**The minimum direct gap of crystals of two elements compared with a target value**

We look for a crystal with a minimum direct gap of 4.9 eV, allowing 0.2 eV, among 12 crystals of two elements. One candidate at a time is calculated with PBEsol in VASP 6.6.1. The following table collects the formation energy of the candidates from earlier calculations.

```
candidate	formation energy (eV/atom)
Sr3Sb4 (Fdd2)	-0.84
Rb2S (P6_3/mmc)	-0.97
Si9Ge (Imm2)	0.00
AgSb2 (P2_1/c)	0.11
BeS (rock salt)	-0.61
MgSe (NiAs type)	-1.26
NaCl (rock salt)	-1.84
LiCl (rock salt)	-1.88
ZnSe (wurtzite)	-0.66
P2Se5 (Fdd2)	0.13
LiBr (zinc blende)	-1.66
Si7Sn (Cm)	0.08
```

To choose among the candidates, we use what earlier results for crystals of two elements show: a higher formation energy mostly comes with a smaller minimum direct gap.

We begin with P2Se5. Its minimum direct gap comes out as 0.5 eV. Since the result lies below the target, we turn to a crystal with a lower formation energy. This is MgSe, at −1.26 eV/atom, and it gives 2.4 eV. That is too low, so the next candidate has a lower formation energy: LiCl, with −1.88 eV/atom. It gives 6.4 eV. Joining the last two results by a straight line, the target falls at a formation energy of roughly −1.65 eV/atom. Among those left, LiBr with −1.66 eV/atom is nearest, and its result is 4.9 eV. The search ends with LiBr, whose value of 4.9 eV meets the target of 4.9 eV. It took four runs.